Here we're looking for the biaxial strain in the (001) plane that gives TaVO5 (P2/m) a minimum direct gap of 2.566 eV, within 0.003 eV. The calculations are done with GLLB-SC in GPAW 26.7.0. All structures had already been relaxed with PBEsol before these calculations. We can only run it at 0, +1, +2 and +3 %, so those are the settings to pick from.

Starting at +3 %, we get 2.476 eV.
Here the first run already used the outermost setting and landed too low. With only one side left to try, we take +2 %, and the result is 2.516 eV.
A linear estimate based on the last two runs says about +0.8 %. The nearest setting we have is +1 %, giving 2.560 eV.
The last step helped but fell short. Going on to 0 %, we get 2.567 eV.
This is close enough to 2.566 eV, within the tolerance, so the search is done after four runs.
To hit 2.566 eV exactly, interpolation between the runs suggests about +0.14 %.